We want a strain normal to the plane of -0.750 % for K4AgAuBi2 (C2/m), within 0.080 %. The setting to change is the biaxial strain in the (100) plane. All runs are PBEsol calculations in VASP. The available settings are -1, -0.5, +0.5 and +1 %. Runs at any other setting are not possible.

The first run, at -1 %, gives 0.848 %. So far the result is too high. Because a crystal that is stretched in a plane usually gets thinner across it, the next setting is -0.5 %. It gives 0.439 %. By a straight line through the last two runs, the target lies near +0.95 %. The nearest setting is +1 %. It yields -0.783 %. That is within the tolerance, so the search stops here.